The candidates are 12 crystals that contain tellurium, and the target is a refractive index at 193 nm of 2.07, within 0.04. Calculations with r2SCAN in VASP 6.6.1 treat them one at a time. Earlier calculations provide the band gap of all candidates, as summarized below.

```json
[
  {"candidate": "AlGaTeS2", "structure": "Pmm2", "band gap (eV)": 2.616},
  {"candidate": "CdCu2SiTe4", "structure": "I-42m", "band gap (eV)": 0.740},
  {"candidate": "Al2TeSeS", "structure": "Cc", "band gap (eV)": 3.027},
  {"candidate": "Ag4TeSe3S2", "structure": "Cm", "band gap (eV)": 0.000},
  {"candidate": "Al2Te3", "structure": "I4_1md", "band gap (eV)": 2.088},
  {"candidate": "Cd3Te2Se", "structure": "I4/mmm", "band gap (eV)": 0.000},
  {"candidate": "AlGaTeSeS", "structure": "Cc", "band gap (eV)": 2.268},
  {"candidate": "Bi2TeO6", "structure": "Cmce", "band gap (eV)": 2.004},
  {"candidate": "CdCu2SiTe4", "structure": "I-4", "band gap (eV)": 0.690},
  {"candidate": "AlCuTe2", "structure": "R3m", "band gap (eV)": 0.000},
  {"candidate": "Pb3Te2Se", "structure": "I4/mmm", "band gap (eV)": 0.735},
  {"candidate": "Ag4TeSeS4", "structure": "Cm", "band gap (eV)": 0.000}
]
```

Earlier results show a trend among crystals that contain tellurium: the band gap and the refractive index at 193 nm mostly rise together, so a larger band gap points to a higher refractive index at 193 nm. The candidates are chosen accordingly.

1. Calculation starts with Pb3Te2Se, whose refractive index at 193 nm comes out at 1.30.
2. With the result below the target, the search moves to a larger band gap and takes AlGaTeS2 (2.616 eV), which gives 2.23.
3. A linear estimate from the last two results places the target near a band gap of 2.292 eV. The closest remaining candidate is AlGaTeSeS (2.268 eV), which yields 2.09.

This is the crystal sought, and the search ends.